The question is which biaxial strain in the (001) plane brings the maximum zone-centre phonon frequency without LO shift of CdTe (zinc blende) to 147.24 cm⁻¹, within 0.60 cm⁻¹. Runs with PBEsol in CP2K are used to find it. Runs could be carried out at -2, -1, 0, +1 and +2 % and at no other setting.

Starting at 0 %, the calculation returns 146.02 cm⁻¹. The value falls short of the target. A second setting, +1 %, is tried to see how the result responds. It gives 144.84 cm⁻¹. A linear estimate puts the target at roughly −1.0 %. The nearest setting, −1 %, gives 149.04 cm⁻¹. No available setting gives a result within the tolerance. The target of 147.24 cm⁻¹ is bracketed by the neighbouring settings −1 % and 0 %. Of these, 0 % comes closest, with 146.02 cm⁻¹. A straight line through the two results meets the target at roughly −0.4 %.